## Determination of the share of Cd replaced by Sr that yields a prescribed longitudinal speed of sound in CdO (rock salt)

The aim is a longitudinal speed of sound of 5.07 km/s for CdO (rock salt), with a tolerance of 0.04 km/s. The required share of Cd replaced by Sr is located by a series of PBEsol calculations in VASP. The settings considered here are restricted to 0, 25, 50, 75 and 100 %.

The first run, at 75 %, yields 5.60 km/s. The value is too high. To determine which way the setting should be changed, a further run is performed at 100 %, which gives 5.85 km/s. A linear estimate from the last two runs places the target near 22 %. The closest setting available is 25 %, and it yields 5.26 km/s. A straight line through the last two runs reaches the target at about 1 %. The nearest available setting, 0 %, gives 5.09 km/s. The target is thus reached within the tolerance, and the search was completed after four runs.

In the table below, the runs are reproduced in the order in which they were made.

```
share replaced (%)  longitudinal speed of sound (km/s)
75                                                5.60
100                                               5.85
25                                                5.26
0                                                 5.09
```